Strain normal to the plane of SnSe2 (CdI2 type) as a function of biaxial strain in the (0001) plane

This entry tracks a search over biaxial strain in the (0001) plane for SnSe2 (CdI2 type). The target is a strain normal to the plane of 1.1 % within 0.3 %, and each run uses LDA+SOC in VASP. Of all possible settings, only -2, -1, +1 and +2 % can be used in a run.

Starting point +1 % yields -1.4 %. With the value too low and the fact that a crystal that is stretched in a plane usually gets thinner across it, -2 % is the next setting to run. It yields 2.5 %.

Drawing a straight line through the two latest results puts the target at about -0.9 %, so -1 % is used as the nearest available setting. Result: 1.3 %. This meets the tolerance. Search finished.